The question is which of 13 crystals of space group Cm has a maximum zone-centre phonon frequency without LO shift of 540.50 cm⁻¹, within 20.00 cm⁻¹. We calculate the maximum zone-centre phonon frequency without LO shift with MACE-MPA-0 in MACE, one candidate at a time.

So before starting, here is the bulk modulus of each candidate, as found in earlier calculations.

```
candidate     bulk modulus (GPa)
GdGa3O6                    124.5
Hf2Al3Cu                   121.4
Ga2Ni3Sn2                   94.9
Si5Ge6Pb                    65.1
ZnPb2Se2S                   11.7
Si3Sn3Pb4                   39.5
MgZn4O5                    127.2
Al3In2SbAs4                 58.8
AlGa4As5                    68.5
ScInSe3                     27.8
Ga3InBi4                    38.0
MgZnGe2O6                  112.2
AlIn2TlSbAs3                47.9
```

For crystals of space group Cm, the bulk modulus and the maximum zone-centre phonon frequency without LO shift have mostly risen together in earlier results: a higher bulk modulus, a higher maximum zone-centre phonon frequency without LO shift. That tells us where to look next. For the first run we take Hf2Al3Cu and get 398.18 cm⁻¹. The value is below the target, so we move to MgZn4O5, with its higher bulk modulus of 127.2 GPa. It gives 532.79 cm⁻¹. That meets the target of 540.50 cm⁻¹ within the tolerance, so this crystal is the answer. The search took two runs.